To settle which biaxial strain in the (010) plane yields a strain normal to the plane of 2.277 % for TaNbP2 (Imm2), within 0.200 %, a series of PBE calculations was run in Quantum ESPRESSO. Runs are available at -2.4, -1.2, +1.2 and +2.4 % and at no other settings.

The first run, at -1.2 %, gives 1.064 %. So far the result is too low. Physics offers a guide here: a crystal that is stretched in a plane usually gets thinner across it. Following that hint, the next run uses -2.4 % and yields 2.167 %. The result sits close enough to the target to count as a hit, and the search finishes after two runs.